### Setting the pressure to obtain a given mean nearest-neighbour distance for CaAl2 (cubic Laves)

For CaAl2 (cubic Laves), we search for the pressure that gives a mean nearest-neighbour distance of 2.962 Å, within 0.002 Å, using CHGNet 0.3.0 as implemented in the chgnet package. We compute this quantity only at 0, 0.5, 1 and 2 GPa.

The first run, at 0 GPa, gives 2.995 Å. With the current value too high, we turn to 1 GPa, because pressure usually brings the atoms closer together. This run yields 2.977 Å.

The straight line through the two most recent points crosses the target at roughly 1.83 GPa. Running at 2 GPa, as close as the settings allow, gives 2.963 Å. This run satisfies the tolerance and completes the search.